Task: find the pressure at which the lattice parameter c of LaAgO2 (P6_3/mmc) reaches 11.9787 Å, within 0.0200 Å. Each trial is a PBE calculation in VASP. For this exercise, the available settings are limited to 0, 5, 10 and 20 GPa.

The first run, at 5 GPa, gives 12.2188 Å. So far the result is too high, and it is known that pressure usually shortens the lattice parameters. The search therefore continues with 10 GPa and obtains 12.1115 Å. Next, a linear estimate from the last two runs gives about 16.2 GPa, so the run is made at 20 GPa. It gives 11.9659 Å. With this, the result is within the tolerance and we stop after three runs.